Screening crystals of three elements for band gap

The aim is a crystal among 10 crystals of three elements whose band gap is 5.0 eV, within 0.2 eV. The band gap is obtained with r2SCAN in the unnamed plane-wave code for one candidate after another. Below is the formation energy of each candidate, taken from earlier calculations.

```
candidate     structure  formation energy (eV/atom)
GeSn3O8            P2/m                      -1.821
Ti3TaSi8             Cm                      -0.486
CaSiGe              R3m                      -0.484
TiGeO4           P6_3mc                      -2.457
Ti2IrSi2         P4/mbm                      -0.968
ScBO3              R-3c                      -3.280
LaGa2Pd2         I4/mmm                      -0.841
HfSiC2              R3m                      -0.154
TaIrGe     half-Heusler                      -0.698
SrGa2Pt3         P6/mmm                      -0.946
```

Among crystals of three elements, a higher formation energy has mostly gone with a smaller band gap in earlier results. The search uses this to pick the next candidate.

For GeSn3O8, the first candidate, the band gap comes out as 1.8 eV. This is too low, so a crystal with a lower formation energy is next: ScBO3, at -3.280 eV/atom. It gives 4.8 eV. This is the crystal sought. The search took two runs.